Finding the strain along [001] under uniaxial stress at which ZnSnAs2 (I-42d) reaches a target volume per atom

We sought the strain along [001] under uniaxial stress at which the volume per atom of ZnSnAs2 (I-42d) reaches 25.192 Å³, within 0.010 Å³, using PET-OMat-S+D3(BJ) calculations in UPET. Runs can be carried out only at -2.4, -1.6, -0.8 and 0 %, with no intermediate settings.

Starting at 0 %, we obtain 25.276 Å³. So far the value is too high. It is known that stretching a crystal usually gives it more volume, and the search therefore continues with -0.8 %, for which we obtain 25.226 Å³. According to a linear estimate from the last two runs, the target is reached at about -1.34 %. At -1.6 %, the closest available setting, we find 25.172 Å³. The search ends without a setting inside the tolerance. The neighbouring settings -1.6 % and -0.8 % give results on either side of 25.192 Å³, and of these, -1.6 % is the closer, with 25.172 Å³. Linear interpolation between the two gives about -1.30 % for the target.

The following table gathers the complete set of runs from the preceding discussion, ordered as they were made.

| strain (%) | volume per atom (Å³) |
|---|---|
| 0 | 25.276 |
| -0.8 | 25.226 |
| -1.6 | 25.172 |